Target minimum direct gap for MgO (rock salt): a scan over strain along [110] under uniaxial stress

We seek the strain along [110] under uniaxial stress for which the minimum direct gap of MgO (rock salt) equals 6.251 eV within 0.009 eV. The calculations are done with HSE06 using VASP 6.6.1. Structural relaxation was done separately, using PBE. Runs were possible only at the settings -1.5, -0.75, 0, +0.75 and +1.5 %.

A first calculation at 0 % returns 6.203 eV.

The value falls short of the target. A second run at −0.75 % is needed to find the direction. It yields 6.230 eV.

By a linear estimate, the target lies at roughly −1.33 %. The run is made at −1.5 %, the nearest available setting. It returns 6.252 eV.

This is close enough to the target value of 6.251 eV. The search therefore ends.